This entry searches 13 films with (100) faces that contain oxygen for an ionisation energy of 6.18 eV. A deviation of 0.20 eV is accepted. Each candidate is calculated in turn with PBEsol in VASP 6.6.1. Each candidate has a mean nearest-neighbour distance from earlier calculations. These values are collected in the table.

```
candidate,crystal structure,film,mean nearest-neighbour distance (Å)
CdO(100),P4_2/mnm,12.2 Å,2.1309
SrLaGaO4(100),I4mm,3.8 Å,2.1030
HfO2(100),P4_2/nmc,12.4 Å,2.0381
HfSnO4(100),Cmmm,6.8 Å,1.9998
MgZn3Hg2O6(100),C2,15.2 Å,1.9787
SiO2(100),P4_32_12,7.6 Å,1.6244
CuAgO(100),P4_322,4.4 Å,1.9026
SnSiO4(100),I-4,7.9 Å,1.6844
SnO2(100),Pbcn,9.5 Å,2.0185
LiCuO2(100),C2/m,10.0 Å,1.8890
Ca4Bi2O(100),I4/mmm,9.4 Å,2.6722
Zr3Hf2O10(100),–,"9 Å, Hf at the surface",2.0459
LaCuTeO(100),P4/nmm,6.2 Å,2.3966
```

Among films with (100) faces that contain oxygen, a larger mean nearest-neighbour distance mostly goes with a lower ionisation energy. This rule comes from earlier results. It is used to pick the next candidate.

The search starts with MgZn3Hg2O6(100). The result is 5.83 eV.

This is below the target. The next candidate should have a smaller mean nearest-neighbour distance. The choice is LiCuO2(100) (1.8890 Å), which gives 6.06 eV.

This is the crystal sought. The search stops after two runs.